## In search of the right biaxial strain in the (001) plane: the minimum direct gap of LaClO (P4/nmm)

Using PBEsol in Quantum ESPRESSO, I looked for the biaxial strain in the (001) plane at which the minimum direct gap of LaClO (P4/nmm) equals 4.081 eV to within 0.020 eV. I could only run the calculations at -3, -1.5, 0, +1.5 and +3 %, so the answer has to come from those settings.

At 0 %, the result is 3.983 eV. Too low, but a single run does not show which way the value moves. A second run at +1.5 % gives 4.087 eV. That is close enough to the target of 4.081 eV, so the search ends after two runs.